## Searching over the strain along [111] under uniaxial stress for a target mean nearest-neighbour distance in GaP (zinc blende)

We look for the strain along [111] under uniaxial stress that brings the mean nearest-neighbour distance of GaP (zinc blende) to 2.327 Å, with a tolerance of 0.001 Å, using LDA calculations in CP2K. Calculations are possible at -2, -1, 0, +1 and +2 %, but not at any setting in between.

A first run at -2 % yields 2.315 Å.

Our value is too low. It is known that stretching a crystal usually moves its atoms apart, so the search continues with 0 %. This gives 2.339 Å.

A linear estimate from the last two runs puts the target at about -1.0 %. The nearest setting we can use is -1 %, giving 2.327 Å.

As this falls within the tolerance, we stop the search, having made three runs in total.